This section searches 17 crystals with the cubic perovskite structure that contain oxygen for a bulk modulus of 157.3 GPa, with a tolerance of 2.0 GPa. We compute the bulk modulus of one candidate after another with PET-MAD-S 1.6 in UPET 0.3.1. Previous calculations provide the mean nearest-neighbour distance of all candidates, and the following table summarizes them.

| candidate | mean nearest-neighbour distance (Å) |
|---|---|
| SrNbO3 | 2.1867 |
| CaSnO3 | 2.1757 |
| BaTiO3 | 2.1622 |
| KTaO3 | 2.1624 |
| BaTaO3 | 2.2124 |
| InWO3 | 2.1505 |
| BaMoO3 | 2.1874 |
| MoPbO3 | 2.1596 |
| BaZrO3 | 2.2752 |
| PbTiO3 | 2.1300 |
| SrZrO3 | 2.2433 |
| SrMoO3 | 2.1497 |
| CaTiO3 | 2.0847 |
| MgSnO3 | 2.1547 |
| SnPbO3 | 2.2088 |
| GeSnO3 | 2.1738 |
| SrSnO3 | 2.1989 |

The choice of the next candidate follows a trend seen in earlier results for crystals with the cubic perovskite structure that contain oxygen: a larger mean nearest-neighbour distance mostly comes with a lower bulk modulus.

We begin with BaMoO3, which gives 166.0 GPa.

We are above the target and move to SnPbO3, whose mean nearest-neighbour distance of 2.2088 Å is larger. This gives 166.0 GPa.

The value lies above the target. We therefore choose BaTaO3, with a larger mean nearest-neighbour distance of 2.2124 Å, and obtain 176.7 GPa.

The result for BaTaO3 moves away from the target, against the rule of thumb, so the mean nearest-neighbour distance is not all that counts. We continue the search. Since the result exceeds the target, the next candidate has a larger mean nearest-neighbour distance. We take BaZrO3 (2.2752 Å) and find 152.5 GPa.

From a linear estimate through the last two points, the target requires a mean nearest-neighbour distance near 2.2627 Å. The nearest remaining candidate is SrZrO3, at 2.2433 Å, which gives 158.2 GPa.

This crystal matches the target 157.3 GPa and ends the search after five runs.